**Searching among crystals of space group P6_222 for a crystal with a given band gap**

I search 16 crystals of space group P6_222 for a band gap of 1.67 eV, allowing 0.20 eV. One candidate at a time, I compute the band gap with PBE in VASP 6.6.1. The table lists the mean atomic mass, which I already have for all candidates.

| candidate | mean atomic mass (u) |
|---|---|
| ZnTe | 96.49 |
| WSi2 | 80.00 |
| SiSe2 | 62.01 |
| SiO2 | 20.03 |
| SiS2 | 30.74 |
| SnO2 | 50.24 |
| SnSe2 | 92.22 |
| MoC2 | 39.99 |
| HfSn2 | 138.64 |
| CrSi2 | 36.06 |
| Mg2Ni | 35.77 |
| TaAs2 | 110.26 |
| CO2 | 14.67 |
| TaSi2 | 79.04 |
| SnS2 | 60.94 |
| GeS2 | 45.58 |

Among crystals of space group P6_222, a higher mean atomic mass has mostly gone with a smaller band gap in earlier results, and this guides my choice.

1. My first choice is SiSe2, which gives 0.79 eV.
2. The value is too low, so the next candidate is GeS2, with a lower mean atomic mass of 45.58 u. It yields 0.81 eV.
3. Too low. I move to a lower mean atomic mass and choose SiS2 (30.74 u), which gives 1.86 eV.

The result is within the tolerance, so this is the crystal I wanted.